### Biaxial strain in its plane and the band gap of Ge2TeSe (single layer)

The question addressed here is at which biaxial strain in its plane the band gap of Ge2TeSe (single layer) comes to 0.55 eV within 0.01 eV. Calculations with LDA in CP2K 2026.2 provide the answer. Calculations are available only at the settings 0, +0.5, +1 and +2 %.

The first run, at 0 %, gives 0.41 eV. The value from the first run, made at the end of the available range, is too low. The search accordingly moves to the settings that remain on one side, beginning with +0.5 %, which gives 0.45 eV. A straight line through the last two runs reaches the target at about +1.75 %. The nearest available setting is +2 %, which gives 0.55 eV. The result therefore matches the target of 0.55 eV within the tolerance, and no further runs are needed.